This section follows a search among 13 crystals of three elements for a Debye temperature of 299.0 K, within 10.0 K, in which the candidates are calculated one at a time with PET-OMAD-S in UPET 0.3.1.

For each of the candidates, the volume per atom has been determined in previous calculations. The values are as follows.

```
candidate,volume per atom (Å³)
BaFe2As2 (I4/mmm),18.9
YIn2N3 (P-3m1),13.1
K4CdP2 (R-3m),35.0
HfGeSe (P4/nmm),18.3
SnPbTe2 (R-3m),32.2
Na3SbS3 (R3c),22.5
SrSnO3 (cubic perovskite),13.4
WTeS (F-43m),21.8
TiAlPd2 (Heusler),14.7
MgPtSb (half-Heusler),20.6
TiAl2Ag (P4/mmm),15.8
YOs2Si2 (I4/mmm),16.4
KTlO2 (R-3m),15.6
```

Earlier results for crystals of three elements show that those with a larger volume per atom mostly have a lower Debye temperature. This guides the choice among the candidates. A first calculation, for YOs2Si2, gives 354.4 K. As the last result is too high, we move to MgPtSb, whose volume per atom is larger at 20.6 Å³, and obtain 237.2 K. Joining the last two results by a straight line suggests a volume per atom of about 18.4 Å³ for the target. Among the crystals not yet calculated, HfGeSe, with 18.3 Å³, lies nearest, and its result is 327.8 K. A straight line through the last two results puts the target at a volume per atom of about 19.0 Å³. Of the candidates left, BaFe2As2 comes nearest, with 18.9 Å³, and it gives 297.4 K. The value lies within the tolerance, so this is the crystal the search was meant to find.